## The biaxial strain in the (001) plane that gives ReWO6 (P4/mmm) a chosen mean nearest-neighbour distance

This search looks for the biaxial strain in the (001) plane that brings the mean nearest-neighbour distance of ReWO6 (P4/mmm) to 1.844 Å. A deviation of up to 0.002 Å is accepted. All runs use PBE in GPAW 26.7.0. The set of possible settings was limited to -3.6, -2.4, -1.2 and 0 %.

The starting point is -1.2 %. It gives 1.877 Å. The result so far is too high. It is known that stretching a crystal usually moves its atoms apart. The next run therefore uses -2.4 %. It gives 1.861 Å. A linear estimate from the last two points puts the target near -3.7 %. We run at -3.6 %, the closest setting available. The result is 1.844 Å. The search stops here. The setting -3.6 % yields 1.844 Å, meeting the target after three runs.